To find the share of Mn replaced by Ti that brings the volume per atom of Ca2Mn3O8 (C2/m) to 11.390 Å³ (within 0.040 Å³), I ran a series of PBEsol calculations with VASP. Only the following settings are available for the runs: 0, 33.3, 66.7 and 100 %.

I started at 100 %, which gives 12.178 Å³.

Too high on the first try, and that try was already at one end of the range. So the remaining candidates all lie on one side, and the next run uses 66.7 %, giving 11.852 Å³.

A straight line through the last two runs reaches the target at about 20 %. The nearest available setting is 33.3 %, which gives 11.651 Å³.

The direction was right, but the change was too small. Going further, to 0 %, gives 11.368 Å³.

That is within the tolerance, so the search stops here.